A lattice parameter a of 3.155 Å, within 0.003 Å, is targeted for HfTa2SiC2 (P-3m1) by varying the pressure. All runs were made in VASP 6.6.1 with r2SCAN. Runs can only be performed at the following settings: 0, 2.5, 5 and 10 GPa.

The initial run was done at 0 GPa and yields 3.170 Å.

The value so far is too high. Since pressure usually shortens the lattice parameters, the next run uses 2.5 GPa, which gives 3.156 Å.

This falls within the tolerance, so the search is complete after two runs.